Screening films that contain selenium for a target ionisation energy

Among 13 films that contain selenium, one with an ionisation energy of 5.85 eV, within 0.06 eV, is sought. Calculations use LDA in GPAW 26.7.0, one candidate per run.

For each candidate, the mean nearest-neighbour distance is available from earlier calculations. The values are as follows.

```
candidate        crystal structure                     film  mean nearest-neighbour distance (Å)
K2Se(111)             antifluorite                   12.9 Å                               3.2172
GaCuSe2(110)                 I-42d                    7.8 Å                               2.3337
NaAlSeS(11-20)                 R3m                    9.0 Å                               2.4334
TlSe(101)                   I4/mcm                    5.2 Å                               2.7632
K2Se3(110)                  Cmc2_1                   12.0 Å                               2.7094
Zn2CdSe3(11-20)               P3m1                    6.1 Å                               2.3992
TlBiTeSe(11-20)                R3m                    4.3 Å                               2.7899
Bi3SbTe5Se(010)                 Cm                    4.3 Å                               2.7556
Cd3Te2Se(10-10)                  –  12 Å, Se at the surface                               2.6633
InTlSe2(101)                I4/mcm                    5.1 Å                               2.6929
MgZnSe2(11-20)                 R3m                    4.0 Å                               2.3694
Li2Bi2Se3S(100)               Imm2                    8.4 Å                               2.6591
Pb3TeSeS(11-20)               P3m1                    6.4 Å                               2.7414
```

Among films that contain selenium, a larger mean nearest-neighbour distance has mostly gone with a lower ionisation energy in earlier results. The search uses this to choose candidates.

Starting with InTlSe2(101), the calculated ionisation energy is 5.48 eV.

Li2Bi2Se3S(100) follows, chosen for its smaller mean nearest-neighbour distance of 2.6591 Å. Result: 5.02 eV.

The rule of thumb fails for Li2Bi2Se3S(100): its result is further from the target. Factors besides mean nearest-neighbour distance play a part. MgZnSe2(11-20) follows, chosen for its smaller mean nearest-neighbour distance of 2.3694 Å. Result: 6.26 eV.

A straight-line estimate gives a mean nearest-neighbour distance of about 2.4652 Å. Of the remaining candidates, NaAlSeS(11-20) at 2.4334 Å is nearest. Result: 5.00 eV.

A straight line through the last two results puts the target at a mean nearest-neighbour distance of about 2.3902 Å. Closest among those left is Zn2CdSe3(11-20) (2.3992 Å), which gives 5.82 eV.

With this result inside the tolerance, this crystal is the answer. The search ends.